The goal was to identify which of 11 crystals of space group Cmmm has a maximum zone-centre phonon frequency without LO shift of 838 cm⁻¹ to within 30 cm⁻¹. For this purpose, the maximum zone-centre phonon frequency without LO shift was calculated with PBEsol in VASP, one candidate after another. The table below lists the mean nearest-neighbour distance of each candidate, as known from earlier calculations.

\begin{tabular}{lr}
\hline
candidate & mean nearest-neighbour distance (Å) \\
\hline
TiAl2 & 2.711 \\
NbGaF8 & 1.850 \\
SnSiO4 & 1.839 \\
YTaO4 & 2.022 \\
SrZr2PbO6 & 2.194 \\
ZnCd3O4 & 2.216 \\
TlBiCl4 & 2.760 \\
InAlN2 & 2.113 \\
VMo & 2.599 \\
TlBiBr4 & 2.902 \\
TlBiI4 & 3.107 \\
\hline
\end{tabular}

For crystals of space group Cmmm, a larger mean nearest-neighbour distance has mostly been found alongside a lower maximum zone-centre phonon frequency without LO shift in earlier results, which informed the order in which candidates were examined.

The search started with YTaO4, whose maximum zone-centre phonon frequency without LO shift comes out as 803 cm⁻¹. The value falls short of the target, and we therefore selected NbGaF8, whose mean nearest-neighbour distance of 1.850 Å is smaller. Its calculation gives 738 cm⁻¹. The result for NbGaF8 did not follow the expected trend and moved away from the target, a reminder that the mean nearest-neighbour distance is not all that matters. The search went on from there. As the value lies below the target, the search continued with SnSiO4, which has a smaller mean nearest-neighbour distance of 1.839 Å and gives 826 cm⁻¹. This candidate is accordingly the crystal in question, which brought the search to an end.